We search 9 crystals of space group Pm-3m for a density of states near the Fermi level of 0.310 states/eV per atom, with a tolerance of 0.020 states/eV per atom, calculating one candidate at a time with LAK in VASP. Earlier calculations have already provided the volume per atom for all the candidates, which are listed here.

```
candidate  volume per atom (Å³)
Ge                         20.4
Ti4BN3                     10.1
Hf4BN3                     12.3
Mg3CuO4                     9.4
Lu3MgO                     21.1
Zr4BN3                     13.0
Mg3SnO4                    11.9
Sc3AlO                     17.2
Sc3InO                     18.3
```

Earlier results for crystals of space group Pm-3m show that those with a larger volume per atom mostly have a higher density of states near the Fermi level, and we use this to guide the choice.

1. We start with Mg3SnO4. Its density of states near the Fermi level is calculated to be 0.051 states/eV per atom.
2. To bring the value up, we pick a crystal with a larger volume per atom: Sc3InO, at 18.3 Å³. This gives 0.722 states/eV per atom.
3. The last two results, joined by a straight line, point to a volume per atom near 14.4 Å³. We therefore try Zr4BN3 (13.0 Å³), the nearest remaining candidate, and obtain 0.297 states/eV per atom.

This is the crystal we were looking for, so the search stops here.